We look among 14 crystals that contain gallium for a band gap of 1.3 eV, within 0.1 eV. The band gap is computed for a single candidate at a time, using r2SCAN in GPAW. The structures themselves were not relaxed here. That was done before, with r2SCAN+D3(BJ). One property is known from the start: the mean atomic mass. The table lists it for every candidate.

| candidate | structure | mean atomic mass (u) |
|---|---|---|
| Al5Ga3Te3Se3S2 | Pm | 64.2 |
| AlGa3B2N6 | Cm | 28.5 |
| Al2Ga6TeSe7 | P3m1 | 72.0 |
| GaIn3Te2S2 | P3m1 | 91.7 |
| GaS | R-3m | 50.9 |
| Ga2SeS | P3m1 | 62.6 |
| Ga2TeSe | P3m1 | 86.5 |
| GaSbTeSe2 | P3m1 | 95.4 |
| GaInS2 | C2/m | 62.2 |
| GaInTeSe2 | P3m1 | 94.0 |
| Ga2TeSe | P-3m1 | 86.5 |
| GaIn3Te2SeS | P3m1 | 97.6 |
| GaS | P6_3/mmc | 50.9 |
| Al7GaTe3Se3S2 | Pm | 58.9 |

Earlier results for crystals that contain gallium show a pattern. Those with a higher mean atomic mass mostly have a smaller band gap. This guides the choice of the next candidate.

The first candidate is GaInS2. Its band gap comes out at 1.6 eV. That is too high. So the next crystal should have a higher mean atomic mass. We pick Al5Ga3Te3Se3S2, with 64.2 u. It gives 1.3 eV. So the search has found its crystal. It took two runs.